One of 11 crystals that contain copper is wanted with a formation energy of -0.80 eV/atom, within 0.06 eV/atom. Candidates are calculated one at a time with HSE06, using VASP.

Each candidate's mean nearest-neighbour distance has been calculated before, and those values are collected below.

| candidate | structure | mean nearest-neighbour distance (Å) |
|---|---|---|
| Zn2GaCuS4 | I-42m | 2.3091 |
| Ga6Cu2As3PTe4 | Fmm2 | 2.4851 |
| Ga3CuAsPTe2 | I2_12_12_1 | 2.4705 |
| AlCuTe2 | I-42d | 2.6139 |
| AlCuHg2Se4 | I-4 | 2.4802 |
| VCuO3 | R-3 | 1.8041 |
| LaCuO2 | P6_3/mmc | 1.9711 |
| CuAgSb2S4 | Pmn2_1 | 2.3961 |
| CdCu2GeSe2S2 | C2 | 2.3364 |
| ZnCu2GeSe2S2 | C2 | 2.3099 |
| MgCuSb | half-Heusler | 2.6855 |

In earlier calculations on crystals that contain copper, a larger mean nearest-neighbour distance has mostly been accompanied by a higher formation energy, which gives the search a sensible direction. The first candidate is LaCuO2, and its formation energy comes out at -2.49 eV/atom. That is too low, so the next candidate should have a larger mean nearest-neighbour distance: AlCuTe2, with 2.6139 Å. It gives -0.51 eV/atom. Following a straight line through the last two points leads to a mean nearest-neighbour distance of about 2.5198 Å. The best match left is Ga6Cu2As3PTe4, with 2.4851 Å, and the calculation returns -0.43 eV/atom. Contrary to the rule of thumb, Ga6Cu2As3PTe4 lands further from the target, a reminder that the mean nearest-neighbour distance does not tell the whole story. The search continues from here. Since the value is above the target, the search moves to a crystal with a smaller mean nearest-neighbour distance, namely CdCu2GeSe2S2 (2.3364 Å), which gives -0.50 eV/atom. Being too high, the result points towards a smaller mean nearest-neighbour distance, so Zn2GaCuS4 is tried next. Its mean nearest-neighbour distance is 2.3091 Å, and it yields -0.83 eV/atom. That falls inside the tolerance, so this is the crystal the search set out to find.